Target: a band gap of 6.38 eV, within 0.20 eV. Candidates: 8 crystals that contain beryllium. Each is calculated with WC in Quantum ESPRESSO 7.5, one at a time. Relaxation of the structures was done earlier with r2SCAN, not with the method used here. The table below gives the known mean atomic mass for each candidate.

\begin{tabular}{lrr}
\hline
candidate & structure & mean atomic mass (u) \\
\hline
BeAg2GeS4 & I-4 & 53 \\
BeGeAs2 & I-42d & 58 \\
KBe2BCl2O3 & R32 & 21 \\
BeCdGe2As4 & I-4 & 71 \\
KBe2BO3F2 & R32 & 17 \\
BeCd2SeS2 & P3m1 & 63 \\
Zn2BeSeS2 & P3m1 & 47 \\
BePb2SeS2 & P3m1 & 94 \\
\hline
\end{tabular}

For crystals that contain beryllium, a higher mean atomic mass mostly goes with a smaller band gap. The choice of candidate follows this. We start with BePb2SeS2, which gives 0.60 eV. The result falls short of the target. We move to Zn2BeSeS2, with a lower mean atomic mass of 47 u, and get 1.82 eV. Too low. Next is KBe2BO3F2, whose mean atomic mass is lower at 17 u. The result is 6.37 eV. That is within the tolerance, so this crystal is the one sought. The search took three runs.